Search over 11 crystals of space group P1 for an effective electron mass of 0.381 mₑ, within 0.030 mₑ. Method: PBEsol. Program: VASP. One candidate per run. The band gap of each candidate is known from earlier calculations. The table lists them.

| candidate | band gap (eV) |
|---|---|
| Al4Cu4Te3SeS4 | 1.083 |
| AlGa10InAs2P10 | 0.476 |
| AlAgSiTe3Se | 1.191 |
| Si2AsP3O14 | 3.753 |
| Li2H6SeSO10 | 4.057 |
| MgZnIn2Si2N6 | 1.810 |
| Al2Ga3InAs2N4 | 1.226 |
| MgZnCd2Te3Se | 1.044 |
| ScAl6GaN8 | 3.602 |
| Sc4AlGa2BN8 | 1.422 |
| In4Te3S3 | 0.877 |

In earlier data on crystals of space group P1, candidates whose band gap is larger mostly also have an effective electron mass that is larger. The next pick relies on this. Starting with Al4Cu4Te3SeS4 gives an effective electron mass of 0.163 mₑ. That is too low. So the next candidate has a larger band gap: MgZnIn2Si2N6, with 1.810 eV. It gives 0.250 mₑ. Too low, so the search moves to a larger band gap. ScAl6GaN8 has 3.602 eV and gives 0.295 mₑ. Too low. Next is a crystal with a larger band gap, Li2H6SeSO10 at 4.057 eV. Result: 0.891 mₑ. The last two results, joined by a straight line, point to a band gap of about 3.668 eV. Si2AsP3O14, at 3.753 eV, is the closest left. It gives 0.729 mₑ. The search ended without a match after five runs. The results so far and the search rule place the wanted band gap between 3.602 eV and 3.753 eV. None of the untried candidates falls in that range. The closest result was that of ScAl6GaN8, with 0.295 mₑ.